The question was which of 12 films that contain phosphorus had an electron affinity of 3.582 eV, within 0.040 eV. The electron affinity was calculated with HSE06@PBE in GPAW, one candidate at a time. The crystal structures had been relaxed beforehand with r2SCAN.

The band gap of each candidate was known from earlier calculations and is listed in the following table.

```json
[
  {"candidate": "Ga2In3P5(100)", "crystal structure": "C2", "film": "18.0 Å", "band gap (eV)": 1.8},
  {"candidate": "Ga2InP3(10-10)", "crystal structure": "P6_3mc", "film": "10.2 Å", "band gap (eV)": 1.8},
  {"candidate": "AlP(10-10)", "crystal structure": "wurtzite", "film": "13.4 Å", "band gap (eV)": 2.5},
  {"candidate": "BeCdSn2P4(100)", "crystal structure": "I-4", "film": "8.5 Å", "band gap (eV)": 1.4},
  {"candidate": "Al4AsP3(010)", "crystal structure": "Cm", "film": "9.8 Å", "band gap (eV)": 1.7},
  {"candidate": "AlIn2P3(010)", "crystal structure": "Cc", "film": "3.5 Å", "band gap (eV)": 2.9},
  {"candidate": "AlGa2P3(100)", "crystal structure": "C2", "film": "11.6 Å", "band gap (eV)": 1.9},
  {"candidate": "HgP4(010)", "crystal structure": "P2_1/c", "film": "10.4 Å", "band gap (eV)": 1.1},
  {"candidate": "GaIn3P4(010)", "crystal structure": "Cm", "film": "8.1 Å", "band gap (eV)": 2.2},
  {"candidate": "B4PN3(010)", "crystal structure": "Cm", "film": "6.8 Å", "band gap (eV)": 2.4},
  {"candidate": "AlInSbP(11-20)", "crystal structure": "P3m1", "film": "4.2 Å", "band gap (eV)": 2.4},
  {"candidate": "In3AsP2(11-20)", "crystal structure": "P3m1", "film": "8.4 Å", "band gap (eV)": 1.7}
]
```

For films that contain phosphorus, earlier work had found that the electron affinity tended to be smaller when the band gap was larger. This served as a guide in choosing candidates.

Starting with Ga2InP3(10-10), the calculation gave 3.630 eV. The value lay above the target. The next candidate therefore had a larger band gap: AlGa2P3(100), with 1.9 eV, which gave 3.982 eV. With AlGa2P3(100), the search moved away from the target, contrary to the rule of thumb. The band gap clearly did not account for everything, and the search continued. Since the result was too high, the search moved to B4PN3(010), a crystal with a larger band gap of 2.4 eV. Its value was 4.024 eV. The result for B4PN3(010) moved away from the target, against the rule of thumb, so the band gap was not all that counted. The search went on. Since the result was too high, the search moved to AlIn2P3(010), a crystal with a larger band gap of 2.9 eV. Its value was 3.088 eV. A straight line through the last two results put the target at a band gap of about 2.6 eV. Of the candidates left, AlP(10-10) came nearest, at 2.5 eV, and it gave 3.607 eV. With this, the crystal in question had been found, and the search concluded.